The question here is which of 12 crystals that contain sulfur has an effective electron mass of 0.681 mₑ, to within 0.020 mₑ. I calculated the effective electron mass of the candidates one after another with PBE+U, using VASP. Before these calculations, I had relaxed all structures with PBEsol. Earlier calculations provide the minimum direct gap for each of the candidates. These values are collected in the table below.

```
candidate    structure  minimum direct gap (eV)
HgPbSeS           P3m1                     0.51
MgS             P6_3mc                     3.49
W3MoS12             P4                     0.90
Li12Ga4SO11       Amm2                     1.91
Mg2SeSO8          Amm2                     3.72
MgPbSeS           P3m1                     1.80
ZnPbSeS           P3m1                     1.48
ZnBe3Se2S2         R3m                     2.91
ZnS             P6_3mc                     2.58
CdS             P6_3mc                     1.19
CdZnS2            P3m1                     1.49
Cd2SeSO8          Amm2                     2.60
```

Among crystals that contain sulfur, a larger minimum direct gap has in earlier calculations mostly gone together with a larger effective electron mass, and I relied on this to choose the next candidate.

1. My first calculation was for ZnPbSeS, giving 0.378 mₑ.
2. The value falls short of the target. I therefore chose a candidate with a larger minimum direct gap, namely MgS (3.49 eV), and obtained 0.262 mₑ.
3. The calculation for MgS departs from the rule of thumb, moving away from the target. Other factors besides the minimum direct gap evidently play a role. I proceeded with the search. With the result too low, I selected Mg2SeSO8, which has a larger minimum direct gap of 3.72 eV. It yielded 0.684 mₑ.

This matches the target of 0.681 mₑ within the tolerance, so the search ended here after three runs.